I search for the biaxial strain in the (10-10) plane that gives SeCO (R3m) a minimum optical phonon frequency of 63 cm⁻¹, within 1 cm⁻¹. The runs use HSE06+D3 in VASP 6.6.1. Keep in mind that the setup allows 0, +1.5, +3 and +4.5 % and nothing else.

My first run is at +3 %. It gives 67 cm⁻¹. That is too high, and one run does not tell me which way to go, so I make a second run at +1.5 %. It gives 72 cm⁻¹.

A straight line through the last two results points to about +4.2 %. I run +4.5 %, the closest setting available, and it gives 63 cm⁻¹. That result is close enough to 63 cm⁻¹, and the search ends after three runs.

The table below lists all the runs I describe above, in the order I ran them.

```
strain (%)  min. optical phonon at Γ (cm⁻¹)
3                                        67
1.5                                      72
4.5                                      63
```